For GaAlAs2 (R3m), the aim was to find the thickness of a film with (11-20) faces at which the ionisation energy reaches 5.174 eV, to within 0.006 eV. The calculations were made with PBEsol in Quantum ESPRESSO. The calculations can only be carried out at 4, 6, 8 and 10 Å, so the answer is limited to these settings.

The first run, at 4 Å, gave 5.431 eV. With the extreme setting of the first run giving too high a result, every remaining candidate lay on a single side of it. Of these, 8 Å was tried next, and the calculation returned 5.172 eV. With this result the target is met within the tolerance, after two runs.